**Finding the biaxial strain in the (0001) plane that gives CdS (wurtzite) a chosen mean nearest-neighbour distance**

The mean nearest-neighbour distance of CdS (wurtzite) is to reach 2.559 Å within 0.001 Å. The biaxial strain in the (0001) plane needed is found by calculations with MS2 in VASP. Runs are possible only at 0, +0.5, +1 and +1.5 %.

At 0 %: 2.547 Å.

It is known that stretching a crystal usually moves its atoms apart. With the value too low, this favours +1 %, which gives 2.556 Å.

The last two runs, joined by a straight line, put the target near +1.33 %. At +1.5 %, the closest setting available: 2.561 Å.

The available settings cannot reach 2.559 Å within tolerance. It falls between the results for the neighbours +1 % and +1.5 %, of which +1.5 % is nearer at 2.561 Å. Linear interpolation suggests a setting of about +1.30 %.

All runs, in the order made:

| strain (%) | mean nearest-neighbour distance (Å) |
|---|---|
| 0 | 2.547 |
| 1 | 2.556 |
| 1.5 | 2.561 |